### Search for a target minimum direct gap in a set of crystals of three elements

Among 11 crystals of three elements, a crystal with a minimum direct gap of 4.16 eV, within 0.10 eV, is sought. The candidates are calculated individually with PBE0 in VASP. The structures used here are those obtained from an earlier relaxation with r2SCAN. The candidates and their mean atomic mass, which is already known, are given below.

| candidate | mean atomic mass (u) |
|---|---|
| AgSbS2 (C2/c) | 73.44 |
| Sc5Al3N8 (R-3m) | 26.11 |
| WPbO5 (Pm) | 67.29 |
| SrSnO3 (I4/mcm) | 50.87 |
| CdHg4S5 (Imm2) | 107.51 |
| PbTiO3 (P4mm) | 60.61 |
| Ga3Sb2As (Imm2) | 87.94 |
| MgHgSe2 (R3m) | 95.71 |
| Ca5Ga2As6 (Pbam) | 60.72 |
| GaInN2 (P3m1) | 53.14 |
| Si3GeO8 (C2/m) | 23.74 |

For crystals of three elements, previous results indicate that the minimum direct gap is mostly smaller where the mean atomic mass is higher. The choice of candidates is guided accordingly.

The first result, for Ca5Ga2As6, is 1.48 eV. Since the value falls short of the target, the next candidate has a lower mean atomic mass. This is Si3GeO8 (23.74 u), which yields 6.92 eV. The straight line through the two most recent results reaches the target near a mean atomic mass of 42.50 u. SrSnO3, with 50.87 u, is the closest candidate left. Its result is 4.18 eV. This crystal therefore meets the requirement, and the search concludes after three runs.